A search among crystals that contain cobalt for a prescribed mean nearest-neighbour distance

This search examines 11 crystals that contain cobalt for a mean nearest-neighbour distance of 2.434 Å, with a tolerance of 0.020 Å. Each candidate is calculated individually with MACE-MPA-0, using MACE.

The following table gives the known mean atomic mass for every candidate.

```
candidate,structure,mean atomic mass (u)
CoCuS2,R-3m,46.65
Nb4CoP,P4/mcc,76.92
CoMoSi,half-Heusler,60.99
Zr4CoHg,I422,104.07
Fe2CoNiB2,Fmm2,41.82
Al2Co9Ge,P4/mmm,54.75
Co2AgPd,P-6m2,83.04
TaNbCo2Ru2,Imm2,98.98
KIn9Co2,P6/mmm,99.20
CoNiAs2,P-3m1,66.87
Co2PtRh,R-3m,103.96
```

Among crystals that contain cobalt, a higher mean atomic mass has in earlier results mostly gone with a larger mean nearest-neighbour distance, and the selection is guided accordingly.

The search begins with Co2PtRh, which gives 2.624 Å. This is too high, so a crystal with a lower mean atomic mass is taken next. The choice is Nb4CoP, with a mean atomic mass of 76.92 u, and it gives 2.597 Å. Since the result is too high, the search moves to a lower mean atomic mass. The candidate CoMoSi, whose mean atomic mass is 60.99 u, gives 2.408 Å. A linear estimate from the last two results places the target near a mean atomic mass of 63.18 u. The nearest remaining candidate is CoNiAs2, with 66.87 u, which yields 2.423 Å. This result matches the target within the tolerance, so the crystal is the one being looked for. The search required four runs.